In this exercise, the pressure is varied until the mean nearest-neighbour distance of Hf2Pb2N3F3 (Pmmm) lies within 0.0030 Å of 2.2012 Å. The mean nearest-neighbour distance is calculated with PET-OMat-S in UPET. You may choose from 0, 4, 8, 12 and 16 GPa, and no other settings are possible.

The first run, at 0 GPa, gives 2.2670 Å. So far the result is too high, and it is known that pressure usually brings the atoms closer together. The search therefore continues with 8 GPa and obtains 2.2269 Å. Taking a straight line through the last two points, the target falls at about 13.1 GPa. Running at the nearest setting, 12 GPa, gives 2.2097 Å. The last step went the right way but not far enough, so the next run is at 16 GPa. It gives 2.1940 Å. Since 2.2012 Å lies between the results for the adjacent settings 12 GPa and 16 GPa, and neither is within the tolerance, no available setting fits. The best we can report is 16 GPa, giving 2.1940 Å. Linear interpolation between the two suggests about 14.2 GPa.